Aim: among 10 crystals of two elements, find one with an elastic constant C44 of 104.6 GPa, within 5.0 GPa. Candidates are calculated one by one with MACE-MPA-0 in MACE.

The volume per atom of every candidate is already known from earlier calculations. The values are these.

| candidate | structure | volume per atom (Å³) |
|---|---|---|
| V7Ru | I4/mmm | 13.5 |
| CoCu | I4_1/amd | 11.5 |
| Ta3Te4 | P6_3/m | 25.8 |
| LiZn7 | P-6m2 | 14.7 |
| Al2O3 | R-3c | 8.7 |
| NaH | rock salt | 14.4 |
| TaCo3 | Cu3Au type | 12.2 |
| Ni3Pd4 | R-3m | 13.7 |
| FeRu7 | Fm-3m | 13.7 |
| Mg2Pd | P6_222 | 19.3 |

For crystals of two elements, earlier results link a larger volume per atom with a lower elastic constant C44 in most cases. That trend steers the choice of candidate. First candidate: Ni3Pd4. It gives 59.0 GPa. Since the value is too low, CoCu is chosen for its smaller volume per atom of 11.5 Å³. Its result is 105.2 GPa. Having found the crystal that meets the target, the search stops after two runs.